Adjusting the pressure to set the mean nearest-neighbour distance of BeO (wurtzite)

Calculations with PBEsol in Quantum ESPRESSO were made to find at which pressure the mean nearest-neighbour distance of BeO (wurtzite) would come to 1.632 Å, with a tolerance of 0.002 Å. No settings other than 0, 5, 10 and 20 GPa could be used for the runs.

Starting at 0 GPa, the calculation gave 1.645 Å. The value obtained so far was too high. Since pressure usually brings the atoms closer together, the next run used 10 GPa, which gave 1.622 Å.

A straight line through the last two runs reached the target at about 5.7 GPa. The nearest available setting was 5 GPa, which gave 1.633 Å. This lay within the tolerance of the target, and the search ended there after three runs.